Which of 10 crystals that contain bismuth has a formation energy of -1.11 eV/atom, within 0.06 eV/atom? The formation energy is calculated with r2SCAN in the unnamed plane-wave code for one candidate at a time.

Listed below is the mean nearest-neighbour distance of each candidate, taken from earlier calculations.

```
candidate            mean nearest-neighbour distance (Å)
Li9BiSb2 (Immm)                                    2.841
InBi (zinc blende)                                 2.926
GeBi2Te4 (I-4m2)                                   3.046
In4BiAs3 (P-43m)                                   2.698
ScGeBiTe4 (I-4m2)                                  2.940
K2BiSbO4 (C2)                                      2.191
ThBi (Imma)                                        3.327
Sr2Mg3CdBi2Sb2 (Cm)                                3.004
Cs2BiSbO4 (C2)                                     2.266
Cd2BiSbO6 (R3)                                     2.086
```

The choice is guided by earlier results for crystals that contain bismuth: in these, a larger mean nearest-neighbour distance mostly comes with a higher formation energy.

First comes InBi, with a formation energy of -0.08 eV/atom. With the result above the target, K2BiSbO4 is chosen for its smaller mean nearest-neighbour distance of 2.191 Å. It gives -1.57 eV/atom. That is too low, so a crystal with a larger mean nearest-neighbour distance comes next: In4BiAs3, whose mean nearest-neighbour distance is 2.698 Å. It gives -0.28 eV/atom. Linear estimation from the last two results suggests a mean nearest-neighbour distance of about 2.372 Å. Nearest among those left is Cs2BiSbO4, with 2.266 Å, which gives -1.55 eV/atom. The search ends here without a suitable crystal. Its guiding rule, applied to the results obtained so far, points to a mean nearest-neighbour distance between 2.266 Å and 2.698 Å, yet no remaining candidate lies in this interval. Closest was Cs2BiSbO4, with -1.55 eV/atom.